**Target maximum zone-centre phonon frequency without LO shift in crystals that contain germanium**

This search looks for a maximum zone-centre phonon frequency without LO shift of 807 cm⁻¹, within 20 cm⁻¹, among 12 crystals that contain germanium. Each candidate is calculated in turn, using PBEsol in VASP.

The table lists the bulk modulus of each candidate from earlier calculations.

```json
[
  {"candidate": "SrCuAuGe2 (I-4m2)", "bulk modulus (GPa)": 82.1},
  {"candidate": "Be2Ge (antifluorite)", "bulk modulus (GPa)": 97.5},
  {"candidate": "GePb2C (P-4m2)", "bulk modulus (GPa)": 56.8},
  {"candidate": "GeSnTeSe (R3m)", "bulk modulus (GPa)": 44.6},
  {"candidate": "MnCo2Ge (Heusler)", "bulk modulus (GPa)": 226.0},
  {"candidate": "Si3Ge2SnN8 (C2)", "bulk modulus (GPa)": 211.3},
  {"candidate": "MnNi2Ge (Heusler)", "bulk modulus (GPa)": 185.5},
  {"candidate": "BeAg2GeS4 (I-42m)", "bulk modulus (GPa)": 74.2},
  {"candidate": "ZrPdGe (half-Heusler)", "bulk modulus (GPa)": 144.7},
  {"candidate": "Hf2GeSnO8 (P2/m)", "bulk modulus (GPa)": 216.7},
  {"candidate": "PtGeO2 (R-3m)", "bulk modulus (GPa)": 164.4},
  {"candidate": "GeO2 (P4_2/mnm)", "bulk modulus (GPa)": 230.6}
]
```

Earlier results for crystals that contain germanium show that those with a higher bulk modulus mostly have a higher maximum zone-centre phonon frequency without LO shift. This guides the choice.

We start with GePb2C. It gives 429 cm⁻¹. This is too low. So a crystal with a higher bulk modulus is next: PtGeO2, with 164.4 GPa. It gives 523 cm⁻¹. Too low. We pick a candidate with a higher bulk modulus, GeO2 (230.6 GPa). The result is 817 cm⁻¹. GeO2 gives 817 cm⁻¹ and meets the target. It took three runs in all.